My question here is which of 14 crystals of space group Immm reaches a density of 3.1 g/cm³, with a tolerance of 0.5 g/cm³. I answered it by calculating candidates one after another with PBE in Quantum ESPRESSO. The following table shows the mean atomic mass for each candidate, known in advance.

| candidate | mean atomic mass (u) |
|---|---|
| HfTa3O8 | 70.8 |
| AlFeF5 | 25.4 |
| Hf3Mo2N5 | 79.7 |
| Fe2Ni3 | 57.6 |
| Lu2InN3 | 84.5 |
| IrRu2 | 131.5 |
| La3Si2N3O4 | 48.2 |
| VPt2 | 147.0 |
| Sc3S2N | 35.5 |
| Nb3CN2 | 53.1 |
| TiNb2C3 | 45.0 |
| HfNb3O8 | 48.8 |
| Al2Ni | 37.6 |
| Cs3BrCl2 | 91.6 |

My choice is guided by earlier results for crystals of space group Immm, in which those with a higher mean atomic mass mostly also show a higher density. I began with Fe2Ni3, for which the density comes out as 8.5 g/cm³. The result is above the target. Moving to a lower mean atomic mass, I took AlFeF5, at 25.4 u, which gives 3.4 g/cm³. That matches the target of 3.1 g/cm³, and the search among the crystals is complete.